Adjusting the thickness of a film with (001) faces until Li2AgSn2 (I4_1/amd) has the required density of states near the Fermi level

I looked for the thickness of a film with (001) faces at which the density of states near the Fermi level of Li2AgSn2 (I4_1/amd) hits 0.645 states/eV per atom (tolerance 0.010 states/eV per atom), using PBEsol in VASP 6.6.1. Runs are only available at 5, 9.9, 14.9 and 19.8 Å.

I started at 19.8 Å and got 0.382 states/eV per atom. Since the starting run used an extreme setting and fell short, everything left lies on one side of it. 9.9 Å is next and gives 0.524 states/eV per atom. Correct direction, too small a step. Next run at 5 Å: 0.643 states/eV per atom. That is within the tolerance, so the search stops here.